From a pool of 8 crystals of space group Pa-3 that contain oxygen, one candidate at a time is calculated with PBEsol in VASP, with the goal of finding a Debye temperature of 713.30 K to within 10.00 K. Previously computed values of the mean nearest-neighbour distance are collected for all candidates in the following table.

```
candidate,mean nearest-neighbour distance (Å)
SiO2,1.821
RuO2,1.973
GeO2,1.926
IrO2,1.996
PbO2,2.196
TiO2,1.980
SnO2,2.090
HfO2,2.093
```

The choice of candidates is guided by the observation, from earlier results for crystals of space group Pa-3 that contain oxygen, that a larger mean nearest-neighbour distance tends to coincide with a lower Debye temperature.

We begin with PbO2, for which the Debye temperature is 342.29 K. The result is below the target, so IrO2, with a smaller mean nearest-neighbour distance of 1.996 Å, is calculated next and gives 537.06 K. Since the result lies below the target, the next candidate should have a smaller mean nearest-neighbour distance. The choice is GeO2 (1.926 Å), giving 772.14 K. A linear estimate from the last two results suggests that the target corresponds to a mean nearest-neighbour distance near 1.944 Å. The nearest remaining candidate is RuO2, with 1.973 Å, which yields 714.13 K. This crystal therefore meets the criterion of 713.30 K, and the search concludes after four runs.